Problem: 11 crystals that contain platinum are candidates for a density of 8.147 g/cm³, within 0.100 g/cm³. We calculate them one by one with r2SCAN+D3(BJ) in VASP. Each candidate's mean atomic mass is available from the start:

```
candidate,structure,mean atomic mass (u)
PtSn3S8,P-3m1,67.3
Zr4HfPtS12,C2/m,62.4
TiPtTe4,P2/m,125.6
TaPt2SnTe8,P2/m,142.6
Hf2PtTe2Se4,P3m1,124.8
HfPt2S6,P-31m,84.6
HfPtS4,P2/m,83.6
PtPb2,P31m,203.2
HfPt2TeSeS4,Cm,100.4
TiPtS4,P2/m,61.9
Pt4SeS7,P3m1,90.3
```

Use the trend found earlier for crystals that contain platinum: a higher mean atomic mass mostly means a higher density.

1. The first candidate is HfPtS4, with a density of 6.782 g/cm³.
2. This is too low, so a crystal with a higher mean atomic mass comes next: HfPt2TeSeS4, with a mean atomic mass of 100.4 u. It gives 7.624 g/cm³.
3. A linear estimate places the target at about 110.8 u in mean atomic mass. Of the remaining crystals, Hf2PtTe2Se4 (124.8 u) is nearest. Result: 8.169 g/cm³.

The search ends here: this crystal is the one sought, after three runs.